This search varies the biaxial strain in the (0001) plane for ZnS (P6_3mc). The target density is 4.039 g/cm³, within 0.007 g/cm³. Each run is a calculation with Stillinger-Weber in LAMMPS. The available settings are -2, -1, 0, +1 and +2 %. No other setting can be run.

The first run, at −2 %, gives 4.161 g/cm³. The value so far is too high. Since stretching a crystal usually lowers its density, the next setting is 0 %. It gives 4.096 g/cm³. A straight line through the last two runs reaches the target at about +1.8 %. The nearest available setting is +2 %. It gives 4.024 g/cm³. The target lies between the results at 0 % and +2 %. The next run is at +1 %, between them. It gives 4.061 g/cm³. The search ends without a match. The target 4.039 g/cm³ lies between the results for +1 % and +2 %. These are neighbouring settings. Both results miss the tolerance. Setting +2 % comes closest, at 4.024 g/cm³. Linear interpolation gives about +1.6 %.